Here we search for the share of Mg replaced by Ca that gives MgHgO2 (R-3m) a lattice parameter a of 3.64 Å, with a tolerance of 0.02 Å, by running revPBE0 calculations in the unnamed plane-wave code. Runs are available at 0, 33.3, 66.7 and 100 % and at no other settings.

To begin, we try 33.3 %. The result is 3.38 Å. We are below the target, so we need a second point to see the trend. At 0 % we get 3.25 Å.

Drawing a straight line through the last two results, we expect the target near 100 %. We run at 100 %, the closest setting we can use, and get 3.64 Å. This lies within the tolerance, so we are done.